The target for Ca3P2 (P-3m1) is a band gap of 0.86 eV, within 0.02 eV. The setting to find is the strain along [11-20] under uniaxial stress, and PBEsol calculations in VASP 6.6.1 are used for it. The choice is limited to -2, -1, 0, +1 and +2 %. Settings in between can't be run.

A first run at -1 % comes out at 1.00 eV. The value is above the target. To see which way the setting acts, we try -2 % and get 1.10 eV.

Going by a straight line through the last two results, the target should be near +0.4 %. At 0 %, the nearest setting, we get 0.87 eV. This meets the target, and we stop.